Which of 14 crystals of space group R3 reaches a minimum direct gap of 1.0 eV, within 0.2 eV? To answer this, the minimum direct gap is calculated with mBJ in VASP 6.6.1, one candidate after another. The geometries were not relaxed anew here, but taken from an earlier relaxation with PBE.

The table below lists the candidates together with their mean atomic mass, which is already known.

| candidate | mean atomic mass (u) |
|---|---|
| In6SbAs4P | 95.1 |
| Li2NbAsO6 | 27.8 |
| MgGeSn2O6 | 43.0 |
| Sc5AlN6 | 28.0 |
| AlGa5N6 | 38.3 |
| Mg2ZrGeO6 | 30.8 |
| CrAg6SiO8 | 53.5 |
| Sc3InO6 | 34.6 |
| Li2NbBiO6 | 41.2 |
| Li2HfWS6 | 56.9 |
| Ga2InN3 | 49.4 |
| ScAl2GaO6 | 26.5 |
| Li2NbPO6 | 23.4 |
| Li2NbSbO6 | 32.5 |

Earlier results for crystals of space group R3 show that those with a higher mean atomic mass mostly have a smaller minimum direct gap, and this trend guides the choice of candidates.

For the first candidate, Li2NbSbO6, the result is 4.1 eV.

The result is too high, so a candidate with a higher mean atomic mass is needed, and CrAg6SiO8, at 53.5 u, gives 1.0 eV.

The search concludes with CrAg6SiO8, which reaches 1.0 eV and so meets the target of 1.0 eV after two runs.